Search for the shear strain between [001] and [010] that gives TiCrN2 (P2/m) a target mean nearest-neighbour distance

Sought: the shear strain between [001] and [010] at which the mean nearest-neighbour distance of TiCrN2 (P2/m) reaches 2.0252 Å, within 0.0010 Å. This is answered by calculations with PBEsol in VASP 6.6.1. No settings other than 0, +1.5, +3 and +4.5 % are available for runs.

The first run is made at 0 %. Result: 2.0327 Å. The result from the first run, made at one end of the settings, is too high. The search is thus confined to one side, and +1.5 % follows. The value obtained is 2.0250 Å. With 2.0250 Å at +1.5 %, the target of 2.0252 Å is reached. Total: two runs. Exactly 2.0252 Å would be expected at about +1.46 %, interpolating between runs.